Using PBE+D3(BJ) in the unnamed plane-wave code, we searched for the biaxial strain in the (0001) plane at which the effective hole mass of MoSe2 (R3m) came to 0.89 mₑ, within 0.01 mₑ. For this question, the available settings were -1.5, -0.75, 0, +0.75 and +1.5 %, and each run used one of these values.

The first setting tried was +0.75 %, and the result was 0.83 mₑ. The value was below the target. Since one run could not show the direction, a second run was made at 0 %, which gave 0.89 mₑ. This result was close enough to the target of 0.89 mₑ, and the search was stopped after two runs.